# Finding the biaxial strain in the (10-10) plane that gives Ge (P6_3/mmc) the wanted maximum zone-centre phonon frequency without LO shift

Here we search for the biaxial strain in the (10-10) plane at which the maximum zone-centre phonon frequency without LO shift of Ge (P6_3/mmc) equals 268.09 cm⁻¹ to within 0.60 cm⁻¹, using PET-OMat-S in UPET. The workflow supports runs at 0, +1.2, +2.4 and +3.6 % and at no other settings.

We start at 0 %, which gives 276.71 cm⁻¹.

A first run at the outermost setting gave a value that was too high. The only way to go from there is toward the other end, so we tried +2.4 % next and got 268.47 cm⁻¹. This is close enough to the target of 268.09 cm⁻¹, and the search ends after two runs.